The task is to find the thickness of a film with (110) faces at which the mean nearest-neighbour distance of BeSnSb2 (I-42d) reaches 2.496 Å, within 0.001 Å. PBEsol calculations in the unnamed code provide the answer. The available runs cover 6.4, 10.7, 14.9 and 19.2 Å and no settings in between.

At 10.7 Å, the first run yields 2.516 Å. Too high. Since one point does not fix the direction, a second run at 19.2 Å follows and yields 2.523 Å. That moves away from the target, so we switch to 6.4 Å on the other side and get 2.496 Å. The result lies within the tolerance, which ends the search after three runs.